**Matching a target maximum atomic spin moment within a set of crystals that contain titanium**

To find a crystal with a maximum atomic spin moment of 1.5 μB (tolerance 0.1 μB) among 10 crystals that contain titanium, we calculated candidates individually with r2SCAN in VASP. All calculations were performed on structures relaxed beforehand with LDA.

The density of states near the Fermi level of each candidate, known from earlier calculations, is listed in the following table.

| candidate | DOS within 0.2 eV of the Fermi level (states/eV per atom) |
|---|---|
| TiCrPb2O6 (P4/mmm) | 0.287 |
| TiClF (P6_3/mmc) | 0.578 |
| TiNbO4 (P-4m2) | 0.598 |
| La2TiMnO6 (Fm-3m) | 0.278 |
| HfTiVO6 (P3m1) | 0.282 |
| HfTiFe2O6 (R3) | 0.603 |
| LaScTiAlO6 (R3) | 0.519 |
| TiMn2AuO4 (Pmmm) | 0.206 |
| TiMnPb2O6 (P4/mmm) | 0.091 |
| NaTiSeS (Pmm2) | 0.294 |

Among crystals that contain titanium, a higher density of states near the Fermi level has mostly gone with a smaller maximum atomic spin moment in earlier results. The search was guided by this relation. With NaTiSeS as the first candidate, the maximum atomic spin moment is 0.9 μB. Next, TiMn2AuO4 was chosen for its lower density of states near the Fermi level of 0.206 states/eV per atom, since the previous value was too low. It yields 4.4 μB. Assuming a linear relation between the last two points, the target corresponds to a density of states near the Fermi level of roughly 0.279 states/eV per atom. Among the candidates left, La2TiMnO6 is closest at 0.278 states/eV per atom, and it yields 1.5 μB. No other candidates were needed, because this crystal meets the target of 1.5 μB within the tolerance.